At what strain along [1-100] under uniaxial stress does the density of ZrRuAs (P-62m) reach 8.945 g/cm³, within 0.007 g/cm³? We answer this with r2SCAN calculations in the unnamed plane-wave code. Runs are limited to -2, -1, 0, +1 and +2 %, and no intermediate settings are available.

Starting at 0 %, we obtain 9.016 g/cm³. Physically, stretching a crystal usually lowers its density. As the value so far is too high, the next run was made with +2 %, which yields 8.946 g/cm³. The result is within the tolerance of the target value, so no further runs are needed.